Searching crystals of space group Pmm2 that contain germanium for a set transverse speed of sound

Of 13 crystals of space group Pmm2 that contain germanium, we looked for one with a transverse speed of sound of 2.361 km/s to within 0.030 km/s, calculating the transverse speed of sound with PET-OMat-S in UPET for one candidate at a time.

The mean atomic mass was already known for each candidate and is listed below.

| candidate | mean atomic mass (u) |
|---|---|
| NiPtSiGe | 88.6 |
| NiPdSiGe | 66.5 |
| ZrTaSiGe | 93.2 |
| ZrVSiGe | 60.7 |
| V2GeSnH2 | 49.2 |
| RuMoSiGe | 74.4 |
| ZrNbSiGe | 71.2 |
| CoMoSiGe | 63.9 |
| CoIrSiGe | 88.0 |
| Ti2Ta2Si3Ge | 76.8 |
| Ge7Pb | 89.5 |
| Hf2PdPtSiGe | 126.5 |
| Ni2SiGe | 54.5 |

For crystals of space group Pmm2 that contain germanium, a higher mean atomic mass had mostly come with a lower transverse speed of sound in earlier results, so the search followed that trend.

The search began with NiPdSiGe, at 2.508 km/s.

The value exceeded the target, so we moved to a higher mean atomic mass and took RuMoSiGe (74.4 u), which gave 2.633 km/s.

For RuMoSiGe, the value went the wrong way, which showed that the mean atomic mass was not the only factor. We carried on. To bring the value down, we picked ZrTaSiGe, with a higher mean atomic mass of 93.2 u, and obtained 2.152 km/s.

From a straight line through the two latest results, the target lay near a mean atomic mass of 85.0 u. We took CoIrSiGe, at 88.0 u, and obtained 2.591 km/s.

A linear estimate from the last two results gave a mean atomic mass of about 90.7 u. The closest remaining candidate was Ge7Pb (89.5 u), which gave 2.356 km/s.

It met the target of 2.361 km/s, so no further crystals were examined.